Aim: find which of 15 crystals of space group Pm reaches a formation energy of -0.82 eV/atom, give or take 0.04 eV/atom. Method PBEsol, program unnamed, one crystal at a time.

The mean nearest-neighbour distance of every candidate is known from earlier calculations. I list them here.

| candidate | mean nearest-neighbour distance (Å) |
|---|---|
| Al3In9S14 | 2.501 |
| Co2IrRuSi4 | 2.324 |
| Co2CuAg2Ir7 | 2.587 |
| Zn3InAg3Sn | 2.746 |
| MnCoB2P2 | 2.014 |
| Si2SnN4 | 1.797 |
| Al5Ga3N8 | 1.901 |
| Si7Ge | 2.352 |
| ZrHfW2Si4 | 2.551 |
| Sc4AlGaIn4N10 | 2.211 |
| Ni3RuSi4 | 2.301 |
| In6Sb3As2P | 2.656 |
| Ni2CuAg3Sn2 | 2.671 |
| TiSi4GeN8 | 1.753 |
| AlGaAsP | 2.384 |

My choice follows earlier results for crystals of space group Pm, in which a larger mean nearest-neighbour distance mostly came with a higher formation energy.

1. Run 1 is Co2CuAg2Ir7, giving 0.18 eV/atom.
2. Too high, so next a crystal with a smaller mean nearest-neighbour distance: TiSi4GeN8, at 1.753 Å. It gives -1.03 eV/atom.
3. Linear estimate: a mean nearest-neighbour distance of about 1.898 Å. Among the remaining crystals Al5Ga3N8 comes closest at 1.901 Å. It gives -1.14 eV/atom.
4. Against the rule of thumb, Al5Ga3N8 takes me further from the target. The mean nearest-neighbour distance alone does not decide it, and I go on. Since the value is too low, I pick Sc4AlGaIn4N10, whose mean nearest-neighbour distance is larger at 2.211 Å. Result: -0.84 eV/atom.

This crystal meets the target of -0.82 eV/atom, and the search is over.